This entry tracks a search for the pressure that brings the volume per atom of CdS (wurtzite) to 22.83 Å³, within 0.10 Å³, using PET-OMAD-S calculations in UPET. Calculations are available only at the following settings: 0, 1.5, 3, 4.5 and 6 GPa.

At 0 GPa, the starting point, the result is 24.75 Å³. The value so far is too high. Since pressure lowers the volume per atom, the next setting to try is 3 GPa, which gives 23.66 Å³. The last step went the right way but not far enough, so the next run is at 4.5 GPa, further on. It gives 23.20 Å³. A straight-line estimate through the last two runs lands at about 5.7 GPa. Since 6 GPa is the nearest available setting, that was run next, giving 22.80 Å³. This is within the tolerance of the target, so the search stops here after four runs.